Search for the pressure that gives CaTe (rock salt) a target lattice thermal conductivity at 300 K

At which pressure does the lattice thermal conductivity at 300 K of CaTe (rock salt) come to 31.1 W/(m K), within 2.0 W/(m K)? Calculations with PBEsol, run in GPAW, are used to answer this. Only the settings 0, 2, 4, 6 and 8 GPa can be used for runs.

A first run at 0 GPa gives 10.1 W/(m K). An extreme setting was used first and produced a result below the target. Only one side of the range is left to search. 4 GPa gave 22.9 W/(m K). A straight line through the last two runs reaches the target at about 6.6 GPa. The nearest available setting, 6 GPa, gives 32.5 W/(m K). This is close enough to the target. The search was completed in three runs.

All runs described above are listed below in the order in which they were made.

| pressure (GPa) | lattice thermal conductivity at 300 K (W/(m K)) |
|---|---|
| 0 | 10.1 |
| 4 | 22.9 |
| 6 | 32.5 |